I searched for the biaxial strain in the (001) plane that gives WMo2N3 (Cmc2_1) a density of 11.62 g/cm³, accepting a deviation of 0.02 g/cm³. All runs used r2SCAN with VASP. It should be said that the calculations are restricted to -0.75, 0, +0.75 and +1.5 %.

At 0 %, the calculation gives 11.51 g/cm³. Because stretching a crystal usually lowers its density, and the current value is too low, the appropriate next step is -0.75 %. The run there gives 11.63 g/cm³. With the result inside the tolerance, the search stops at this point. If one interpolates between the runs, a value of exactly 11.62 g/cm³ corresponds to about -0.687 %.